Calculations with PET-OMAD-S, performed in UPET 0.3.1, are used to determine the biaxial strain in the (001) plane at which Zr2Ti3N5 (C2/m) attains an in-plane stress of −7.033 GPa, to within 0.700 GPa. The set of settings at which calculations were possible is limited to -1.5, -0.75, +0.75 and +1.5 %.

The first calculation, at +1.5 %, gives 6.750 GPa. Given that the present result is too high, and given that more stretching needs more tensile stress, the appropriate next setting is +0.75 %. It gives 3.450 GPa. The last two results, joined by a straight line, indicate a setting of about −1.63 %. The next run uses the closest available value, −1.5 %, and gives −7.512 GPa. Since this agrees with the target of −7.033 GPa to within the tolerance, the search concludes after three runs.